Among 10 crystals that contain indium, a crystal with a minimum direct gap of 0.34 eV, within 0.07 eV, was sought. Candidates were calculated one after another using r2SCAN in VASP.

Earlier calculations had already given formation energy for every candidate. These values are listed below.

```
candidate          formation energy (eV/atom)
Ba3In2S3O3 (Imm2)                     −1.9357
Sc2Al2InN5 (Immm)                     −1.2934
AlIn4N5 (R3m)                         −0.3446
InCu2BS4 (I-4)                        −0.5274
Al2In4Sb3P3 (Cm)                      −0.2772
AlInB2N4 (Pm)                         −0.7488
Y2In3BN6 (Cm)                         −0.5949
Lu2ScInN4 (I-4m2)                     −1.5537
AlInO3 (R3c)                          −2.5639
InCuSeS (Pmm2)                        −0.5974
```

For crystals that contain indium, earlier results indicated that minimum direct gap mostly fell as formation energy rose, with a higher formation energy giving a smaller minimum direct gap. Candidates were chosen accordingly.

The search began with AlInO3, whose minimum direct gap came out as 3.10 eV.

The value was too high. The search moved to a higher formation energy with Al2In4Sb3P3 (−0.2772 eV/atom), which gave 0.32 eV.

The tolerance was met with this crystal, and the search ended.